**Volume per atom of Hf3TiN4 (Pm-3m) as a function of strain along [111] under uniaxial stress**

Search log for Hf3TiN4 (Pm-3m): which strain along [111] under uniaxial stress gives a volume per atom of 11.015 Å³, with a tolerance of 0.008 Å³? Each point is a PBEsol calculation in VASP. Available settings for the runs: -1.2, 0, +1.2 and +2.4 %, and no others.

The search starts at 0 %, which gives 10.909 Å³. Current result is too low, and stretching a crystal usually gives it more volume. That points to +1.2 %, which comes out at 10.959 Å³. Fitting a straight line to the last pair of runs points to about +2.5 %. At +2.4 %, the nearest setting on offer, the result is 11.017 Å³. That is within tolerance, so the search stops here.